To pin down the biaxial strain in the (001) plane at which BaSrTi2O6 (P4mm) had a strain normal to the plane of −1.11 %, within 0.30 %, a series of PBE runs was made in the unnamed plane-wave code. Only a fixed set of settings was available for the simulations: -1.6, -0.8, +0.8 and +1.6 %.

Starting at +1.6 %, the calculation returned −1.98 %. The value so far was too low. Since a crystal that is stretched in a plane usually gets thinner across it, the next run used +0.8 %, which gave −1.08 %. The value was within the tolerance of the target, which ended the search after two runs.